A search through crystals of the Cu3Au type that contain platinum for a given Debye temperature

One of 11 crystals of the Cu3Au type that contain platinum is wanted with a Debye temperature of 277.5 K, within 7.0 K. Candidates are calculated one at a time with SevenNet-l3i5, using SevenNet. What earlier calculations tell us about the mean nearest-neighbour distance of the candidates is summarised in this table.

```
candidate,mean nearest-neighbour distance (Å)
Ag3Pt,2.90
GaPt3,2.79
Ni3Pt,2.58
Pt3Sn,2.87
AgPt3,2.83
Au3Pt,2.91
ZrPt3,2.87
Pt3Pb,2.92
FePt3,2.76
Cu3Pt,2.63
Co3Pt,2.58
```

For crystals of the Cu3Au type that contain platinum, previous calculations show that those with a larger mean nearest-neighbour distance usually have a lower Debye temperature, and the search makes use of this trend. To start with, Pt3Sn is calculated and gives 205.6 K. That is too low, so the next candidate should have a smaller mean nearest-neighbour distance: FePt3, with 2.76 Å. It gives 325.2 K. On a linear estimate from the last two results, the target lies at a mean nearest-neighbour distance near 2.80 Å. GaPt3, with 2.79 Å, is the closest of the remaining crystals and gives 250.4 K. The search closes here with nothing found. The results so far, read together with the rule that guided each choice, place the wanted mean nearest-neighbour distance between 2.76 Å and 2.79 Å. No candidate left to try lies in that range, and the closest any result came was GaPt3's 250.4 K.